Locating a wanted volume per atom among crystals that contain molybdenum

The search covers 11 crystals that contain molybdenum and seeks a volume per atom of 12.20 Å³, within 0.20 Å³, using r2SCAN in VASP for one candidate after another.

The candidates and their known mean atomic masses are as follows.

| candidate | structure | mean atomic mass (u) |
|---|---|---|
| HfNb2MoAs4 | Pmm2 | 95 |
| Hf2TiMoSi4 | Pmmm | 77 |
| MoGe2 | I4/mmm | 80 |
| TiTaMo2 | P4/mmm | 105 |
| Mo3Si | Fm-3m | 79 |
| NbCo4Mo | F-43m | 71 |
| Pd7PtMo4 | C2 | 110 |
| CrMo2SiN4 | P-6m2 | 41 |
| TaCo3Ru3Mo | P-4m2 | 95 |
| MoSi7C8 | R3m | 24 |
| Ga2Mo3 | P4/mbm | 85 |

In earlier results for crystals that contain molybdenum, the volume per atom is mostly larger when the mean atomic mass is higher. The candidates are chosen with this in mind. The first result, for TiTaMo2, is 16.25 Å³. That is too high, so the next candidate has a lower mean atomic mass: NbCo4Mo, with a mean atomic mass of 71 u. It gives 12.06 Å³. The search ends here, after two runs, with this crystal as the answer.